## Lattice parameter a of Cd3Se2S (R3) as a function of share of Cd replaced by Zn

The aim is to find the share of Cd replaced by Zn at which Cd3Se2S (R3) has a lattice parameter a of 7.4153 Å, within 0.0300 Å. Method: MACE-MPA-0 in MACE. The available settings are 0, 16.7, 66.7, 83.3 and 100 %, and no others can be run.

The first run, at 66.7 %, gives 7.1077 Å. This falls short of the target. To find the direction, a second run is made at 100 %. The result is 6.9214 Å. The last two results, joined by a straight line, hit the target at about 12 %. A run at 16.7 %, the nearest setting, gives 7.4148 Å. This is within the tolerance of the target, so the search ends.